The question is this. At which share of Cs replaced by K does the band gap of Cs2PbO3 (Cmcm) reach 1.53 eV, within 0.02 eV? We answer it with calculations using PBEsol in GPAW. Runs can only be made at 0, 25, 50, 75 and 100 %.

We start at 50 %. The result is 1.42 eV. Too low. Since one run gives no direction, the next run is at 100 %, and it yields 1.20 eV. A linear estimate from the last two runs puts the target at about 25 %. The closest setting we can use is 25 %, and it gives 1.53 eV. This meets the target of 1.53 eV within the tolerance. The search took three runs.